### Finding a chosen Debye temperature among crystals that contain titanium

This entry searches 12 crystals that contain titanium for one with a Debye temperature of 465.84 K, within 9.00 K. Each candidate is calculated in turn with SevenNet-l3i5 in SevenNet.

Here are the candidates together with their mean nearest-neighbour distance, as found in earlier calculations.

| candidate | mean nearest-neighbour distance (Å) |
|---|---|
| TiCoSi (half-Heusler) | 2.4007 |
| Ti2NiPtSi2 (Pmn2_1) | 2.4528 |
| YScTi2O7 (C2) | 1.9039 |
| Ti2MnCdO6 (R-3) | 1.9515 |
| HfTiMo2Si8 (Pm) | 2.5098 |
| MgTiGeO5 (Amm2) | 1.8965 |
| Ti2VCN2 (I4mm) | 2.0801 |
| Ba3HfTi2O9 (P-3m1) | 2.1878 |
| Ti2AlCu (Pmmm) | 2.7046 |
| Ti2TaNbAl12 (Pmmm) | 2.7183 |
| TiSi2GeN4O2 (P1) | 1.7109 |
| LiTi2SbS6 (R3) | 2.4512 |

As a guide, earlier results show that crystals that contain titanium with a larger mean nearest-neighbour distance mostly have a lower Debye temperature.

Starting with LiTi2SbS6, the calculation gives 282.27 K. To bring the value up, a crystal with a smaller mean nearest-neighbour distance is needed. Ti2MnCdO6, with a mean nearest-neighbour distance of 1.9515 Å, gives 455.32 K. A linear estimate based on the last two results gives a mean nearest-neighbour distance of about 1.9211 Å. Since YScTi2O7 is nearest among those left, at 1.9039 Å, it is calculated next and gives 462.04 K. So this is the crystal in question, and the search stops after three runs.